**Which of the single layers has the electron affinity I want?**

Among 9 single layers, I looked for an electron affinity of 5.362 eV to within 0.050 eV, calculating one candidate at a time with LDA in GPAW.

Before choosing, it helps to look at the band gap of the candidates, which earlier calculations have already supplied. The table below gathers them.

| candidate | band gap (eV) |
|---|---|
| ZrO2 | 4.555 |
| PtSnSe4 | 0.734 |
| Sn8TeSe4S3 | 0.637 |
| ZrBr2 | 0.590 |
| ZrI2 | 0.427 |
| ZrCl2 | 0.549 |
| AlP | 2.263 |
| Zr2HfSe6 | 0.272 |
| Bi3SbTe6 | 0.819 |

To pick the next candidate, I leaned on a pattern seen in earlier results for single layers: where the band gap is larger, the electron affinity is mostly smaller.

I began with AlP and got 3.279 eV. That is too low, so next comes a crystal with a smaller band gap: Zr2HfSe6, with 0.272 eV. It gives 5.352 eV. With this, the search is over: this crystal is the one I was after.